The mean nearest-neighbour distance of TiN (rock salt) as a function of the biaxial strain in the (001) plane

For TiN (rock salt), we look for the biaxial strain in the (001) plane that brings the mean nearest-neighbour distance to 2.111 Å, allowing a tolerance of 0.001 Å. Each run is an MEAM calculation in LAMMPS 22 Jul 2025. For this question, results are available only for 0, +0.75, +1.5 and +2.25 %.

The first run, at 0 %, gives 2.126 Å. Too high at the first, end-of-range setting. That leaves settings on one side only. The next, +1.5 %, gives 2.112 Å. This is within the tolerance, so the search ends here.